**Finding the strain along [1-100] under uniaxial stress that gives WS2 (R3m) the wanted minimum direct gap**

Here's the question: at which strain along [1-100] under uniaxial stress does the minimum direct gap of WS2 (R3m) reach 1.84 eV, to within 0.01 eV? We answer it with rev-vdW-DF2 calculations in Quantum ESPRESSO 7.5. Here the choice is fixed in advance: a run is possible at 0, +0.5, +1 and +1.5 % and at no other setting.

The first run, at 0 %, gives 1.88 eV. Look at where we started: an end of the range, and the value was already too high. Only one direction is left, so we go to +1 %, which gives 1.81 eV. Put a straight line through the last two results and it crosses the target around +0.57 %. The closest setting on offer is +0.5 %, which gives 1.84 eV. That is within the tolerance, so we stop.